For YAl3O6 (C2/m), we searched for the biaxial strain in the (001) plane yielding a density of 3.91 g/cm³ within 0.01 g/cm³, with each run calculated at the PBE level in VASP 6.6.1. Runs can be carried out only at -3.6, -2.4, -1.2 and 0 %, with no intermediate settings.

The first run, at 0 %, gives 3.78 g/cm³.
With the current value too low, the choice of the next setting follows from the fact that stretching a crystal usually lowers its density. Accordingly, −1.2 % is calculated next and yields 3.84 g/cm³.
A straight line through the last two runs reaches the target at about −2.6 %. The nearest available setting is −2.4 %, which gives 3.90 g/cm³.
The result lies close enough to 3.91 g/cm³ to fall within the tolerance, and no further runs are needed.